The question for this part of the work was at what biaxial strain in the (001) plane the Debye temperature of MgZnTe2 (P-4m2) comes to 190.8 K, within 0.7 K. We answered it with PBEsol calculations in Quantum ESPRESSO. Our runs are restricted to -4.5, -3, -1.5 and 0 %, which means any answer must come from among these points.

The first run, at 0 %, gave 197.9 K.

After the first run, made at an extreme of the range, came out too high, the direction of the search was fixed, and the following run at -1.5 % produced 195.8 K.

Drawing a straight line through the two most recent results puts the target near -5.1 %. We therefore chose -4.5 %, which is as close as the settings allow, and found 183.3 K.

A straight line through the last two runs reaches the target at about -2.7 %. The nearest available setting is -3 %, and the run there gave 191.3 K.

That is close enough to the target of 190.8 K, and no further runs were needed.